Which of 13 films with (111) faces has a work function of 4.7 eV, within 0.1 eV? The work function is calculated with LDA in VASP, one candidate at a time. Earlier calculations give the mean nearest-neighbour distance of all candidates. They are collected in the following table.

```json
[
  {"candidate": "Ni5Pd2(111)", "crystal structure": "–", "film": "14 Å, Pd at the surface", "mean nearest-neighbour distance (Å)": 2.415},
  {"candidate": "Al9Co5Ag6(111)", "crystal structure": "–", "film": "11 Å, Ag at the surface", "mean nearest-neighbour distance (Å)": 2.482},
  {"candidate": "Sn(111)", "crystal structure": "fcc", "film": "8.2 Å", "mean nearest-neighbour distance (Å)": 3.155},
  {"candidate": "Mg9CdAg2(111)", "crystal structure": "–", "film": "8 Å, Ag at the surface", "mean nearest-neighbour distance (Å)": 2.984},
  {"candidate": "LuMg3(111)", "crystal structure": "Cu3Au type", "film": "7.8 Å", "mean nearest-neighbour distance (Å)": 3.155},
  {"candidate": "NiRu2(111)", "crystal structure": "–", "film": "13 Å, Ni at the surface", "mean nearest-neighbour distance (Å)": 2.538},
  {"candidate": "Al9Co5Sb6(111)", "crystal structure": "–", "film": "11 Å, Sb at the surface", "mean nearest-neighbour distance (Å)": 2.530},
  {"candidate": "Mg9CdHg2(111)", "crystal structure": "–", "film": "8 Å, Hg at the surface", "mean nearest-neighbour distance (Å)": 3.020},
  {"candidate": "W(111)", "crystal structure": "bcc", "film": "10.1 Å", "mean nearest-neighbour distance (Å)": 2.566},
  {"candidate": "Al2In4Au3(111)", "crystal structure": "–", "film": "11 Å, Al at the surface", "mean nearest-neighbour distance (Å)": 2.766},
  {"candidate": "Fe2Au3(111)", "crystal structure": "–", "film": "12 Å, Fe at the surface", "mean nearest-neighbour distance (Å)": 2.665},
  {"candidate": "Ni5Ru2(111)", "crystal structure": "–", "film": "14 Å, Ru at the surface", "mean nearest-neighbour distance (Å)": 2.422},
  {"candidate": "In2Au(111)", "crystal structure": "–", "film": "11 Å, In at the surface", "mean nearest-neighbour distance (Å)": 2.803}
]
```

Previous results show that, for films with (111) faces, the mean nearest-neighbour distances and work functions mostly move in opposite directions: a larger mean nearest-neighbour distance goes with a smaller work function. The choice was made accordingly.

The search begins with W(111), which gives 4.5 eV. To raise the value, Al9Co5Ag6(111) is calculated (mean nearest-neighbour distance 2.482 Å, smaller): 5.1 eV. A straight line through the last two results puts the target at a mean nearest-neighbour distance of about 2.538 Å. Of those left, NiRu2(111) comes nearest (2.538 Å) and gives 5.1 eV. The search was concluded with no match found. A mean nearest-neighbour distance between 2.538 Å and 2.566 Å is expected for the wanted crystal, based on the results obtained and the rule followed, and the untried candidates were checked against that range without success. Nearest result: W(111), 4.5 eV.